The aim is to find the strain along [001] under uniaxial stress at which SnO2 (rutile) has a uniaxial stress of 3.517 GPa, within 0.400 GPa. Each run is a rigid-ion Morse calculation in LAMMPS. Only the settings -1, -0.5, +0.5 and +1 % are available for runs.

Run 1, at +0.5 %: 1.749 GPa.

More stretching needs more tensile stress. With the value too low, +1 % is the next setting, and it yields 3.450 GPa.

With 3.450 GPa at +1 %, the target is met after two runs.